Goal: find the strain along [001] under uniaxial stress at which the effective hole mass of La2Y2N3F3 (Pm) is 1.285 mₑ, give or take 0.007 mₑ. The calculations are done with PBE in VASP. Only a fixed set of settings is available for runs, namely -1.6, -0.8, 0, +0.8 and +1.6 %.

We start at 0 % and get 1.220 mₑ. That is too low, and from one run we cannot tell which way to go, so the second run is at +0.8 %. It gives 1.264 mₑ. The last step went the right way but not far enough, so we go further, to +1.6 %. It gives 1.289 mₑ. This falls inside the tolerance, so the search is finished.

Below is the complete run log for this search, in the order the runs were made.

| strain (%) | hole mass (mₑ) |
|---|---|
| 0 | 1.220 |
| 0.8 | 1.264 |
| 1.6 | 1.289 |